Search among crystals that contain tin for a target maximum zone-centre phonon frequency without LO shift

Among 14 crystals that contain tin, a crystal with a maximum zone-centre phonon frequency without LO shift of 355.2 cm⁻¹ (tolerance 10.0 cm⁻¹) is sought. Each candidate is calculated separately with LDA in SIESTA.

Each candidate is listed with its mean atomic mass, which does not need to be calculated.

```
candidate         mean atomic mass (u)
HfSnSe2S2 (Pm)                    86.5
SnSe (rock salt)                  98.8
SnO (P4/nmm)                      67.4
SiSn (P-3m1)                      73.4
ZnSnO3 (R32)                      46.4
Ca3SnS (Pm-3m)                    54.2
MgSnPb (Fmmm)                    116.7
SnPb3S4 (Cmmm)                   108.6
PtSnS4 (C2/m)                     73.7
TaSnSe4 (P2/m)                   102.6
Ge3Sn (Cmcm)                      84.1
SnPbSbH (Amm2)                   112.2
GeSn (C2/m)                       95.7
NbSnS4 (P-6m2)                    56.6
```

Selection rule, valid for crystals that contain tin: a higher mean atomic mass mostly indicates a lower maximum zone-centre phonon frequency without LO shift, according to earlier results.

The search begins with GeSn, which gives 167.8 cm⁻¹. To raise the result, SnO is chosen, whose mean atomic mass is lower (67.4 u). Its value is 471.0 cm⁻¹. Joining the last two results by a straight line gives a mean atomic mass of about 78.2 u for the target. The closest candidate left is PtSnS4, at 73.7 u, which yields 338.8 cm⁻¹. A straight line through the last two results puts the target at a mean atomic mass of about 72.9 u. Of the remaining candidates, SiSn (73.4 u) comes nearest. It gives 393.9 cm⁻¹. Search terminated without result. From the results so far and the search rule, the sought crystal should have a mean atomic mass between 73.4 u and 73.7 u. None of the untried candidates falls in this interval. Closest value obtained: 338.8 cm⁻¹, for PtSnS4.